### Adjusting biaxial strain in the (11-20) plane to reach a target volume per atom in Si2GeSn (P3m1)

At which biaxial strain in the (11-20) plane does Si2GeSn (P3m1) have a volume per atom of 24.45 Å³, to within 0.03 Å³? Calculations with PBEsol in GPAW are used to answer this. We can run the calculations at 0, +0.8, +1.6 and +2.4 %, and at no other settings.

A first run at 0 % comes out at 23.75 Å³. The value so far is too low. Because stretching a crystal usually gives it more volume, the next run uses +0.8 %, which gives 23.96 Å³. From the last two runs, a straight line puts the target at about +2.67 %. Closest to that is +2.4 %, with a result of 24.44 Å³. That is close enough to 24.45 Å³, and the search stops after three runs.